The task is to determine the biaxial strain in its plane that brings the film height of GaInSe2 (single layer) to 5.081 Å, allowing a deviation of 0.008 Å. Each run is a PBEsol calculation in GPAW. Consider only 0, +1, +2 and +4 %, since runs at any other setting are not possible here.

The run at 0 % returns 5.095 Å.

The first value is too high, and it was obtained at an end of the range. Only one direction is left. Setting +2 % gives 5.019 Å.

Since the target falls between the values at 0 % and +2 %, we try +1 %, which lies in between, and obtain 5.057 Å.

Result. Between 0 % and +1 % there is no further setting, and the target 5.081 Å lies between their results. Neither is within the tolerance. The best available choice is 0 %, which gives 5.095 Å. Interpolating linearly, the target corresponds to about +0.4 %.

The following table lists each run in turn, from first to last.

```
strain (%)  height (Å)
0                5.095
2                5.019
1                5.057
```